**Tuning the density of TiTa3NbC5 (Imm2) by strain along [001] under uniaxial stress**

This search looks for the strain along [001] under uniaxial stress at which the density of TiTa3NbC5 (Imm2) hits 11.45 g/cm³ to within 0.01 g/cm³, using PET-OMAD-S as implemented in UPET. Only -0.75, 0, +0.75 and +1.5 % are available as settings for a run.

Our first setting is 0 %. It gives 11.48 g/cm³. Our last value was too high, and since stretching a crystal usually lowers its density, we know where to look next. The run at +0.75 % gives 11.45 g/cm³. This is close enough to the target of 11.45 g/cm³, and the search stops after two runs.